At what biaxial strain in the (0001) plane does the maximum zone-centre phonon frequency without LO shift of BAs (P6_3/mmc) come to 938.94 cm⁻¹, within 9.00 cm⁻¹? This is settled by calculations with CP2K 2026.2 using LDA. It should be kept in mind that the available settings are limited to -3, -1.5, 0, +1.5 and +3 %.

At 0 %, the initial calculation yields 841.62 cm⁻¹. The result falls short of the target, but one run alone does not reveal which way to move, so a further calculation at +3 % follows and gives 751.53 cm⁻¹. The last two results, joined by a straight line, point to a setting of about -3.2 %. The nearest one, -3 %, gives 940.19 cm⁻¹. Since this meets the target of 938.94 cm⁻¹ within the tolerance, the search ended here, having required three runs in all.